# Looking through cadmium-doped crystals for a target change in volume per atom

Finding which of the 12 cadmium-doped crystals has a change in volume per atom of 1.45 %, within 0.20 %, meant calculating the candidates one after the other, which I did with SevenNet-l3i5+D3(BJ) in SevenNet. For each candidate, the distance to the site's neighbours is known from earlier calculations. Here they are:

| candidate | crystal structure | defect | mean distance to neighbours (Å) |
|---|---|---|---|
| AlGa5P6 | P3m1 | Cd-doped, cell of 48 atoms | 2.5019 |
| ScAlGaInO6 | R3 | Cd-doped, cell of 40 atoms | 2.2497 |
| In2AsP | R3m | Cd-doped, cell of 28 atoms | 2.5819 |
| Sc2Ga2InN5 | R3m | Cd-doped, cell of 40 atoms | 2.3119 |
| Al2Ga3InN6 | P3m1 | Cd-doped, cell of 48 atoms | 2.1714 |
| GaAlN2 | R3m | Cd-doped, cell of 28 atoms | 2.2107 |
| ScAlO3 | R3c | Cd-doped, cell of 40 atoms | 2.2177 |
| NaSrIn3P4 | P-43m | Cd-doped, cell of 36 atoms | 2.5641 |
| GaIn3Se2S2 | P3m1 | Cd-doped, cell of 32 atoms | 2.6137 |
| Al3GaO6 | R3 | Cd-doped, cell of 40 atoms | 2.2272 |
| AlGaInAs3 | P3m1 | Cd-doped, cell of 24 atoms | 2.5808 |
| InSe | P6_3/mmc | Cd-doped, cell of 32 atoms | 2.6921 |

Among cadmium-doped crystals, a larger distance to the site's neighbours has mostly gone with a smaller change in volume per atom in earlier results, which helped decide which candidate to try.

The search began with Cd-doped In2AsP, at −0.50 %. Since the result was below the target, I moved to Cd-doped Sc2Ga2InN5, with a smaller distance to the site's neighbours of 2.3119 Å, and got 1.40 %. That makes this crystal the one being looked for, and the search stops here.